At which pressure does the lattice parameter a of Mg2SiO4 (Pnma) come to 10.143 Å, within 0.009 Å? Calculations with PBEsol in VASP answer this. No values are stored for settings other than 0, 1.5, 3, 4.5 and 6 GPa.

At 0 GPa, the starting run gives 10.193 Å.
It is known that pressure usually shortens the lattice parameters. With the current value too high, the next setting is 3 GPa, and it gives 10.093 Å.
The last two runs, joined by a straight line, point to about 1.5 GPa. The nearest setting available is 1.5 GPa, and it gives 10.142 Å.
That result is close enough to 10.143 Å, and the search stops after three runs.